Calculations with r2SCAN+D4 in VASP 6.6.1 were used to find, among 11 crystals of two elements, one whose minimum direct gap is 2.43 eV, within 0.20 eV. One candidate was calculated at a time. The following table lists the mean atomic mass of each candidate, as already known:

\begin{tabular}{lr}
\hline
candidate & mean atomic mass (u) \\
\hline
Rb2Se (antifluorite) & 83.3 \\
GaAs (wurtzite) & 72.3 \\
MgO (zinc blende) & 20.2 \\
SiO2 (I4\_1/amd) & 20.0 \\
GaP (wurtzite) & 50.3 \\
GaN (wurtzite) & 41.9 \\
InSe (P-6m2) & 96.9 \\
InP (wurtzite) & 72.9 \\
RbBr (rock salt) & 82.7 \\
InSe (P6\_3/mmc) & 96.9 \\
AlSb (zinc blende) & 74.4 \\
\hline
\end{tabular}

For crystals of two elements, a higher mean atomic mass has been found in earlier results to go mostly with a smaller minimum direct gap. The choice was guided by this. The search was started with InP, which gave 1.17 eV. Too low, so the search moved to a lower mean atomic mass, choosing GaP at 50.3 u. It gave 1.76 eV. From a straight line through the last two results, a mean atomic mass of about 24.6 u would be needed. MgO, with 20.2 u, is the closest of those left and gave 4.39 eV. A straight line through the last two results puts the target at a mean atomic mass of about 42.6 u. Of the candidates left, GaN comes nearest (41.9 u), and it gave 2.37 eV. The tolerance is met, so this is the crystal that was being looked for.